Search among crystals that contain magnesium for a target formation energy

We search 11 crystals that contain magnesium for a formation energy of −0.249 eV/atom within 0.060 eV/atom. The formation energy of each candidate is calculated separately with PBEsol in GPAW.

Earlier calculations provide the volume per atom for every candidate. The following table collects these values.

| candidate | structure | volume per atom (Å³) |
|---|---|---|
| Sr2Mg3As2O2 | I4/mmm | 18.5 |
| MgZn2S3 | P3m1 | 20.3 |
| MgZn3Se4 | Pm-3m | 18.8 |
| MgIn2Pb | P6_3/mmc | 27.8 |
| MgZn3O4 | Cm | 11.8 |
| MgTlCl3 | P6_3/mmc | 24.6 |
| MgScGa | half-Heusler | 21.9 |
| LiMg4As3 | P-6m2 | 21.3 |
| MgCdSi2P4 | I-4 | 20.8 |
| Mg4GeSnO8 | P2/m | 10.5 |
| YMg2B6 | Cmmm | 10.3 |

Earlier results for crystals that contain magnesium show that those with a larger volume per atom mostly have a higher formation energy. This guides the choice among the candidates.

1. The first candidate is MgZn3O4, with a formation energy of −1.764 eV/atom.
2. The value lies below the target. The next choice is MgScGa, with a larger volume per atom of 21.9 Å³. It gives −0.279 eV/atom.

The crystal therefore meets the target. No further candidates were examined.